Using PBE in PySCF, we search for the biaxial strain in its plane at which the ionisation energy of GeSe (single layer) comes to 4.3 eV, allowing a deviation of 0.1 eV. Before these calculations, we relax the crystal structures with PBEsol. Our calculations admit no settings other than -0.8, 0, +0.8 and +1.6 %.

A first calculation at 0 % returns 4.5 eV.

The value exceeds the target, and one point alone gives no direction. We therefore run at −0.8 % and find 4.3 eV.

This lies within the tolerance, and the search ends after two runs.